This example asks at which strain along [0001] under uniaxial stress the density of Ta3AlC2 (P6_3/mmc) equals 12.670 g/cm³, to within 0.007 g/cm³. We answer it by calculations in VASP 6.6.1 with PBEsol. Calculations are available only at the following settings: -2.25, -1.5, -0.75 and 0 %.

We start at 0 % and obtain 12.576 g/cm³. The value so far is too low. Since stretching a crystal usually lowers its density, the next setting should lie on the side this indicates, so we try -0.75 %. It gives 12.626 g/cm³.

Taking the last two runs and joining them with a straight line, we expect the target at roughly -1.41 %. The closest available setting, -1.5 %, gives 12.674 g/cm³. The search therefore ends after three runs, since the result is within the tolerance.